The aim is to find which of 11 crystals of two elements has a mean nearest-neighbour distance of 2.68 Å, within 0.04 Å. The mean nearest-neighbour distance is calculated for one candidate at a time with CHGNet 0.3.0 in the chgnet package.

Each candidate's mean atomic mass is known beforehand and is given in the table below.

| candidate | mean atomic mass (u) |
|---|---|
| PtSn2 (fluorite) | 144.2 |
| MoGe2 (I4/mmm) | 80.4 |
| RhBi (NiAs type) | 155.9 |
| NbAl (I4_1/amd) | 59.9 |
| CuSn4 (Ccce) | 107.7 |
| SnO (rock salt) | 67.4 |
| Ti3Sn (P6_3/mmc) | 65.6 |
| V6O13 (C2/m) | 27.0 |
| Ag3Sn (Pmmn) | 110.6 |
| BP (wurtzite) | 20.9 |
| InAs (wurtzite) | 94.9 |

Among crystals of two elements, a higher mean atomic mass has mostly gone with a larger mean nearest-neighbour distance in earlier results. The choice of candidates follows this trend.

For the first candidate, PtSn2, the mean nearest-neighbour distance comes out as 2.82 Å. To bring the value down, Ag3Sn is calculated next, with a lower mean atomic mass of 110.6 u. It yields 2.97 Å. The rule of thumb fails for Ag3Sn, whose result lies further from the target. The mean atomic mass is thus not decisive on its own, and further candidates are calculated. Since the value is above the target, a crystal with a lower mean atomic mass is chosen next. This is MoGe2 (80.4 u), which gives 2.67 Å. With this result the target of 2.68 Å is met, and the search stops after three runs.